Finding the strain along [0001] under uniaxial stress that gives CdS (P6_3mc) a chosen density

At what strain along [0001] under uniaxial stress does CdS (P6_3mc) reach a density of 4.830 g/cm³, to within 0.004 g/cm³? Calculations with Stillinger-Weber in LAMMPS answer this. The set of possible runs is fixed: -1.5, -0.75, 0, +0.75 and +1.5 %.

We start at −1.5 %, which gives 4.874 g/cm³. As stretching a crystal usually lowers its density, and the result so far is too high, −0.75 % is tried next. It yields 4.852 g/cm³.

The linear estimate based on the last two results is about 0.00 %, so the next run is at 0 %, the nearest available setting. It gives 4.830 g/cm³. That is close enough to the target of 4.830 g/cm³, and the search stops after three runs.